Sought: one of 8 crystals that contain tellurium with a band gap of 0.7 eV, within 0.1 eV. Candidates are calculated one at a time with MS2 in GPAW 26.7.0. Before these calculations, each structure was relaxed with PBEsol.

The following table gives the known mean atomic mass of each candidate.

| candidate | structure | mean atomic mass (u) |
|---|---|---|
| NaLiGa2Te4 | I-42m | 85 |
| GaIn2TlTe4 | I222 | 127 |
| AuSbTe2 | P3m1 | 143 |
| CdTe | rock salt | 120 |
| Zn6Be2TeSeS6 | Pm | 51 |
| Zr2InBiTe2 | P-4m2 | 127 |
| CdHgTeSe | R3m | 130 |
| Cd2TeSe | P3m1 | 108 |

For crystals that contain tellurium, earlier results link a higher mean atomic mass to a smaller band gap in most cases. The choice follows this rule.

The search starts with CdHgTeSe, which gives 0.0 eV. The value lies below the target, so NaLiGa2Te4 is chosen for its lower mean atomic mass, 85 u. It yields 0.9 eV. Too high. Next is a crystal with a higher mean atomic mass: Cd2TeSe, at 108 u. It gives 0.5 eV. The search ended without a match. From the results and the search rule, the wanted crystal should have a mean atomic mass between 85 u and 108 u, but no untried candidate falls in that range. The closest result was that of Cd2TeSe, at 0.5 eV.